Choice of strain along [010] under uniaxial stress for a required Fermi velocity in NiRuWMo (Pmm2)

For NiRuWMo (Pmm2), which strain along [010] under uniaxial stress gives a Fermi velocity of 3.351 ×10⁵ m/s within 0.006 ×10⁵ m/s? Calculations with LDA in GPAW answer this. All geometries come from a prior relaxation with r2SCAN. Results can be obtained only for -1.6, -0.8, 0, +0.8 and +1.6 %.

Start at 0 %. Result: 3.432 ×10⁵ m/s.

Too high, and one point cannot show the trend. Second run at −0.8 %: 3.395 ×10⁵ m/s.

A straight line through the last two runs reaches the target at about −1.75 %. The nearest available setting is −1.6 %. It gives 3.352 ×10⁵ m/s.

The target was 3.351 ×10⁵ m/s. This result is within the tolerance, so the search stops.